Among 12 crystals that contain cadmium, a mean nearest-neighbour distance of 1.9849 Å (tolerance 0.0300 Å) is sought. Each candidate is calculated in turn with LDA using SIESTA. The following table gives the known mean atomic mass of every candidate.

```
candidate	mean atomic mass (u)
MgZn6CdO8 (Cm)	41
CdHg2Te3 (P3m1)	149
CdTe (P6_3mc)	120
BaCd2P2 (P-3m1)	85
ZnAlCdAgS4 (I-4)	55
CdPb4Se5 (I4/mmm)	134
ZnCdSe2 (R-3m)	84
CdCl2 (Pnnm)	61
MgCd2CoO4 (P3m1)	47
CdHg4S5 (I-4m2)	108
CdS (WC type)	72
Cd4Hg2SeS5 (P3m1)	91
```

Earlier results for crystals that contain cadmium show that those with a higher mean atomic mass mostly have a larger mean nearest-neighbour distance. This guides the choice.

Run 1 is BaCd2P2. Its mean nearest-neighbour distance is 2.7301 Å.

The result exceeds the target. Next is a crystal with a lower mean atomic mass, MgZn6CdO8 (41 u), which gives 1.9614 Å.

This is the crystal that was looked for, after two runs.